The task is to find a crystal with a band gap of 2.48 eV, within 0.10 eV, among 10 crystals of space group Pa-3. Each candidate is calculated separately with WC in FLEUR. Before these calculations, the structures were relaxed with r2SCAN. The mean atomic mass of every candidate is already known. The table lists it.

| candidate | mean atomic mass (u) |
|---|---|
| MgTe2 | 93.2 |
| MgH2 | 8.8 |
| ZnO2 | 32.5 |
| SnO2 | 50.2 |
| NbO2 | 41.6 |
| PdAs2 | 85.4 |
| IrO2 | 74.7 |
| PtBi2 | 204.3 |
| RuO2 | 44.4 |
| SiO2 | 20.0 |

Among crystals of space group Pa-3, a higher mean atomic mass has in earlier results mostly gone together with a smaller band gap. The search draws on this tendency.

The first candidate is SnO2. Its band gap comes out as 0.90 eV.

The value lies below the target. A lower mean atomic mass is called for, and MgH2, at 8.8 u, gives 2.44 eV.

The tolerance is satisfied. The search ends with this crystal.